The question here is which of 11 crystals that contain iron has a Debye temperature of 506 K, to within 5 K. We calculate the Debye temperature for one candidate at a time with PET-OMat-S in UPET 0.3.1.

The table below lists the volume per atom for each candidate, taken from earlier calculations.

| candidate | structure | volume per atom (Å³) |
|---|---|---|
| FeCo3Pt2 | P3m1 | 12.82 |
| MnFePt6 | Fm-3m | 15.02 |
| MnFe3Ni2Pd2 | P4mm | 12.78 |
| Fe3NiSb3As5 | Pm | 17.56 |
| MnFeCoNi | Pmm2 | 10.71 |
| LaZnFeO4 | R3m | 14.13 |
| Fe6CoNi2Pd2Pt | Cm | 12.59 |
| FeCo3Ni | Cm | 11.01 |
| Fe4Ni | I4/m | 11.57 |
| FeCoNiCu | Pmn2_1 | 11.27 |
| FeRu5Sn6 | C2/m | 19.83 |

The choice is guided by earlier results for crystals that contain iron, in which candidates with a larger volume per atom mostly have a lower Debye temperature.

Starting with LaZnFeO4, the result is 388 K.

Since the value is too low, a crystal with a smaller volume per atom comes next. That is MnFeCoNi, at 10.71 Å³, and it yields 509 K.

That matches the target of 506 K, and the search stops after two runs.